The aim is to locate the biaxial strain in the (0001) plane for which the density of Re (hcp) comes to 21.0 g/cm³ within 0.1 g/cm³, using PBE in SIESTA. Keep in mind that the available settings are limited to -2.4, -1.2, 0, +1.2 and +2.4 %.

The first run, at 0 %, gives 20.7 g/cm³.

The value so far is too low, and since stretching a crystal usually lowers its density, the next setting to try is −1.2 %, which gives 21.0 g/cm³. That is within the tolerance of the target, so the search stops here.